## Looking through crystals of space group C222 for a target Young's modulus

Among 12 crystals of space group C222, one with a Young's modulus of 116.4 GPa, within 10.0 GPa, is wanted. The calculations are done with MACE-MPA-0 in MACE, candidate by candidate.

From earlier calculations, the candidates have the following values of volume per atom.

```
candidate,volume per atom (Å³)
Zn5Te2SeS2,24.5
CuPdSn8,24.6
AgPdSn8,25.5
Zr2WMoSi8,15.0
Al8NiAgIr2,15.7
Cd6TeSeS4,28.5
Ti3SnO8,12.4
Y2Fe3CoB4,12.3
ZrTa2Si6,15.0
In8AgAu,25.8
Al8Cu2AgPt,16.0
AuPdSn8,25.4
```

The choice of candidate is guided by earlier results for crystals of space group C222, in which a larger volume per atom mostly came with a lower Young's modulus.

The search starts with ZrTa2Si6, which gives 319.2 GPa.

That is too high. Moving to a larger volume per atom, we take In8AgAu, whose volume per atom is 25.8 Å³. Its result is 13.8 GPa.

Too low. The next choice is Al8Cu2AgPt, with a smaller volume per atom of 16.0 Å³, and it yields 90.1 GPa.

The value falls short of the target, so we go to a smaller volume per atom. For Al8NiAgIr2 (volume per atom 15.7 Å³), the result is 119.2 GPa.

Al8NiAgIr2 meets the target with 119.2 GPa, after four runs.